Among 11 crystals that contain scandium, I look for a band gap of 1.87 eV within 0.10 eV. Each candidate is calculated in turn with PBEsol in GPAW.

I start from the formation energy values of the candidates, known from earlier calculations and collected in the following table.

| candidate | structure | formation energy (eV/atom) |
|---|---|---|
| Rb2ScInF6 | Fm-3m | -3.011 |
| MgSc4ZnSe8 | F-43m | -1.488 |
| YScO3 | R3c | -3.631 |
| LaYSc2O6 | P-3m1 | -3.552 |
| Sc3SnB | Pm-3m | -0.643 |
| ScNb2AlO8 | C222 | -2.969 |
| ScP2S4I | P4/mmm | -0.542 |
| Sc2GeTe2Se2 | Imm2 | -0.988 |
| Sc2O3 | P-3m1 | -3.534 |
| Sc2PdPtBi2 | R3m | -0.918 |
| LaYSc2O6 | I-42m | -3.510 |

In earlier results for crystals that contain scandium, candidates with a higher formation energy mostly showed a smaller band gap. I choose the next candidate accordingly.

For the first candidate, LaYSc2O6 (P-3m1), the calculation gives 3.23 eV. The value lies above the target, so I select ScNb2AlO8, with a higher formation energy of -2.969 eV/atom. I find 1.87 eV. I therefore take this crystal as the one I was looking for, since its result meets the target within the tolerance. In total I made two runs.